At which pressure does the maximum zone-centre phonon frequency without LO shift of TiNiSi (half-Heusler) come to 361.17 cm⁻¹, within 2.00 cm⁻¹? Calculations with PBEsol in VASP answer this. Results are available for 0, 5, 10 and 15 GPa, and nowhere in between.

At 0 GPa, the starting run gives 344.19 cm⁻¹. Starting from an end of the range produced a value that was too low, so all remaining candidates lie on one side. Next in line is 10 GPa, with a result of 375.45 cm⁻¹. By a linear estimate from the last two runs, the target lies at about 5.4 GPa. Running at 5 GPa, the nearest available setting, gives 360.59 cm⁻¹. That result is close enough to 361.17 cm⁻¹, and the search stops after three runs.

Below is a record of each run described so far, listed in the order in which it was carried out.

```
pressure (GPa)  max. phonon at Γ, no LO shift (cm⁻¹)
0                                             344.19
10                                            375.45
5                                             360.59
```